Finding the biaxial strain in the (0001) plane at which Sn2SeS3 (P3m1) attains a target band gap

I searched for the biaxial strain in the (0001) plane at which the calculated band gap of Sn2SeS3 (P3m1) equals 0.598 eV within 0.007 eV. All runs used PBE+D3(BJ) in ABINIT. Only a fixed set of settings could be run, namely -0.75, 0, +0.75 and +1.5 %.

My first calculation was made at -0.75 % and gave 0.449 eV. Since the first result, taken at the outermost setting, was too low, only one direction was left to explore. The next run used +0.75 % and returned 0.577 eV.

That step moved toward the target without reaching it. The next run, further on at +1.5 %, gave 0.597 eV. The result meets the target of 0.598 eV within the tolerance, which ended the search after three runs.